For AlGaO3 (R3c), the in-plane stress depends on biaxial strain in the (10-10) plane. The aim is a value of -6.37 GPa, within 0.60 GPa. The calculations are done with PET-OMAD-S in UPET 0.3.1. The settings at which a calculation may be performed are restricted to -1.5, -0.75, +0.75 and +1.5 %.

A first calculation at +0.75 % gives 3.14 GPa. So far the result was too high. It is known that more stretching needs more tensile stress. That pointed to -0.75 % as the next setting. The run gave -3.15 GPa. A linear estimate from the last two runs points to about -1.52 %. The run at -1.5 % is the nearest possible. Its value is -6.49 GPa. This result is within the tolerance. In total the search used three runs.